This section searches for the biaxial strain in the (110) plane that brings the density of HfWO4 (P4/mmm) to 10.939 g/cm³, to within 0.030 g/cm³, using PET-MAD-S 1.6 calculations in UPET. For this question the available settings are 0, +1, +2 and +3 %. No other values can be computed.

The result of the first run, at 0 %, is 11.450 g/cm³. Here the value is too high, and stretching a crystal usually lowers its density. This points to +2 % as the next setting, which yields 11.098 g/cm³. A straight line through the last two runs reaches the target at about +2.9 %. The nearest available setting is +3 %, which gives 10.923 g/cm³. This is close enough to the target to fall within the tolerance, and the search finishes with three runs.